To establish the pressure that gives SrSe (rock salt) a minimum direct gap of 3.230 eV (tolerance 0.007 eV), a series of rSCAN calculations was performed with GPAW. Runs are available at 0, 1, 2 and 4 GPa and at no other settings.

The first calculation, at 2 GPa, gave 3.162 eV. With the value too low and only one run available, the direction was uncertain, so a second calculation was carried out at 0 GPa. It gave 3.234 eV. With this value inside the tolerance, the search was concluded. Interpolating between the runs, exactly 3.230 eV would be reached at about 0.11 GPa.